## How biaxial strain in the (0001) plane controls the minimum direct gap of Pb3TeSe2 (P-3m1)

We look for the biaxial strain in the (0001) plane that gives Pb3TeSe2 (P-3m1) a minimum direct gap of 0.783 eV, to within 0.004 eV. Each run is an r2SCAN calculation in VASP. Each run must use one of the listed settings. These are -1.5, -0.75, 0, +0.75 and +1.5 %.

Run one is at 0 %. It yields 0.809 eV. Above target. To learn which way to move, a second run is made at −0.75 %. It gives 0.782 eV. The result matches 0.783 eV within the tolerance. We stop here. For exactly 0.783 eV, interpolation between runs gives about −0.722 %.